### Finding a match for a given minimum direct gap in crystals of space group Fmm2

Search among 10 crystals of space group Fmm2 for a minimum direct gap of 1.9 eV, tolerance 0.1 eV. Method: r2SCAN in VASP, one candidate per run.

Formation energy for each candidate, known from earlier calculations:

| candidate | formation energy (eV/atom) |
|---|---|
| Sc7AlN8 | -1.98 |
| Cs2PtCl3F3 | -1.92 |
| TiSi3O8 | -3.07 |
| Lu3GeN3O2 | -2.06 |
| Mg2Cd2Te3Se | -0.88 |
| ZnCu2GeSe2S2 | -0.50 |
| Cs2PtBr3F3 | -1.82 |
| ZnAg2GeSe2S2 | -0.41 |
| Cs2PtH3F3 | -1.47 |
| Ga2In2Te3Se | -0.29 |

Earlier results for crystals of space group Fmm2 show that a higher formation energy mostly goes with a smaller minimum direct gap. This guides the choice. The first run is on ZnCu2GeSe2S2. It gives 0.4 eV. Too low. We choose Cs2PtH3F3, with a lower formation energy of -1.47 eV/atom. It gives 3.2 eV. By a straight line through the last two results, the target lies near -1.02 eV/atom in formation energy. Mg2Cd2Te3Se is closest at -0.88 eV/atom. It gives 1.9 eV. This crystal fits the target 1.9 eV. The search ends here, after three runs.